Here the question is which of 10 point defects in crystals that contain mercury reaches a change in volume per atom of -0.41 %, within 0.10 %. The candidates are calculated with PBEsol in VASP 6.6.1, one at a time.

We begin with what is already known. Earlier calculations provide the distance to the site's neighbours for every candidate, and these values are collected here.

```
candidate    crystal structure                      defect  mean distance to neighbours (Å)
Hg3Te2Br2                I2_13  Bi-doped, cell of 28 atoms                           2.7893
MgHgSe2                    R3m  Te-doped, cell of 28 atoms                           2.7687
HgCdTe2                  P-4m2  Sb-doped, cell of 32 atoms                           2.7311
ZnHgS2                    P3m1                    11.1% Ga                           2.3030
Hg4Te3Se                 P-43m                    8.33% Sb                           2.7116
Cd2Hg5Te7                  R3m                      20% In                           2.8849
Cd3Hg3Se4S2               P3m1  Br-doped, cell of 36 atoms                           2.9449
Cd2HgTe3                    Pm  In-doped, cell of 24 atoms                           2.8597
Cd3Hg3TeSe5               P3m1                    11.1% In                           2.7420
MgHgTe2                    R3m  Ag-doped, cell of 28 atoms                           2.7309
```

In earlier results for point defects in crystals that contain mercury, the distance to the site's neighbours and the change in volume per atom have mostly risen together, so that a larger distance to the site's neighbours usually means a larger change in volume per atom. We follow this pattern when choosing the next candidate.

The search starts with ZnHgS2 with 11.1% Ga, which gives -0.56 %.

As the value falls short of the target, a crystal with a larger distance to the site's neighbours is chosen next. This is Hg4Te3Se with 8.33% Sb, at 2.7116 Å, and the result is -0.45 %.

That is close enough to -0.41 %, and the search ends with this crystal.